Finding the biaxial strain in the (001) plane that gives Al3Ga3SbAs5 (Cm) a target band gap

We look for the biaxial strain in the (001) plane at which Al3Ga3SbAs5 (Cm) has a band gap of 0.82 eV, within 0.01 eV, and run r2SCAN calculations in GPAW to find it. Runs exist only at the following settings: -1, 0, +1 and +2 %.

A first run at 0 % returns 0.96 eV. Too high, but one run leaves the direction unknown. We therefore run at +1 %, which yields 0.90 eV. A straight line through the last two runs reaches the target at about +2.3 %. The nearest available setting is +2 %, which gives 0.82 eV. The result is close enough to the target, and no further run is needed.